**On the biaxial strain in the (001) plane required for a given volume per atom of GaP (zinc blende)**

Which biaxial strain in the (001) plane brings the volume per atom of GaP (zinc blende) to 19.5 Å³, within 0.1 Å³? Calculations with AM05 in VASP 6.6.1 can answer this. It should be said that the calculations are restricted to -2.4, -1.2, 0, +1.2 and +2.4 %.

At 0 %, the calculation gives 20.1 Å³. Because stretching a crystal usually gives it more volume, and the current value is too high, the appropriate next step is -1.2 %. The run there gives 19.9 Å³.

Linearly, the target would be reached at about -3.6 %. The nearest setting available is -2.4 %, and it yields 19.6 Å³. This agrees with 19.5 Å³ within the tolerance, so no further runs are needed.